Finding a crystal with a set Debye temperature among crystals of space group P2_13

Candidates: 8 crystals of space group P2_13. Wanted: a Debye temperature of 669 K, allowing 10 K. Each is calculated in turn with r2SCAN in the unnamed plane-wave code.

The mean atomic mass of each candidate is already known:

<table>
<tr><th>candidate</th><th>mean atomic mass (u)</th></tr>
<tr><td>CoSi</td><td>43.51</td></tr>
<tr><td>ZrTeO</td><td>78.27</td></tr>
<tr><td>SnSO</td><td>55.59</td></tr>
<tr><td>RuSi</td><td>64.58</td></tr>
<tr><td>RhSi</td><td>65.50</td></tr>
<tr><td>ZrSO</td><td>46.43</td></tr>
<tr><td>HfSO</td><td>75.52</td></tr>
<tr><td>OsPb</td><td>198.71</td></tr>
</table>

For crystals of space group P2_13, a higher mean atomic mass has mostly gone with a lower Debye temperature in earlier results. This guides the choice here.

1. First candidate: HfSO, Debye temperature 377 K.
2. The value is too low, so the next pick has a lower mean atomic mass. ZrSO, with 46.43 u, gives 459 K.
3. That is below the target. Moved to a lower mean atomic mass with CoSi, at 43.51 u. Result: 664 K.

Match found: this is the crystal that was looked for. Search closed.